Calculations with GFN1-xTB in tblite 0.8.0 were used to locate the share of Si replaced by C at which the mean nearest-neighbour distance of Si3Ge5 (P-43m) came to 2.1200 Å, within 0.0200 Å. Only the settings 0, 33.3, 66.7 and 100 % were available for the calculations.

The starting point was 66.7 %, with a result of 2.2226 Å.

The result exceeded the target. Since one run could not indicate the direction, a further run followed at 100 %, which gave 2.1270 Å. This value fell within the tolerance, so the search was concluded after two runs.